Target: a minimum optical phonon frequency of 77.03 cm⁻¹, within 5.00 cm⁻¹. Candidates: 9 crystals of space group R-3m. Method: rev-vdW-DF2 in VASP 6.6.1, one candidate per run. The mean nearest-neighbour distance of the candidates, from earlier calculations, is listed below.

| candidate | mean nearest-neighbour distance (Å) |
|---|---|
| CuO2 | 1.94 |
| ZnTe | 2.67 |
| CoCl2 | 2.41 |
| GaS | 2.35 |
| MgCl2 | 2.51 |
| BeTe | 2.46 |
| As4Se3 | 2.65 |
| La2GeBr2 | 3.07 |
| CdBr2 | 2.80 |

For crystals of space group R-3m, mean nearest-neighbour distance and minimum optical phonon frequency mostly move in opposite directions in earlier results. A larger mean nearest-neighbour distance therefore suggests a lower minimum optical phonon frequency.

1. A first calculation, for ZnTe, gives 25.21 cm⁻¹.
2. Below the target, the search moves to a smaller mean nearest-neighbour distance and takes BeTe (2.46 Å). This gives 37.61 cm⁻¹.
3. Since the value is too low, we try GaS. Its mean nearest-neighbour distance of 2.35 Å is smaller. The result is 73.56 cm⁻¹.

It meets the target within the tolerance. The search ends after three runs.